You vary the strain along [001] under uniaxial stress for Ge3SnO8 (P2) until its density comes to 6.308 g/cm³ within 0.005 g/cm³. The calculations run in UPET 0.3.1 with PET-OMat-S. You can run the calculation only at -2, -1, 0, +1 and +2 %.

The search begins at 0 %, which gives 6.281 g/cm³.

So far the result is too low. We know that stretching a crystal usually lowers its density. This tells us which side to search, and the next run uses -1 %, which gives 6.305 g/cm³.

That meets the target within the tolerance. The search ends here, after two runs.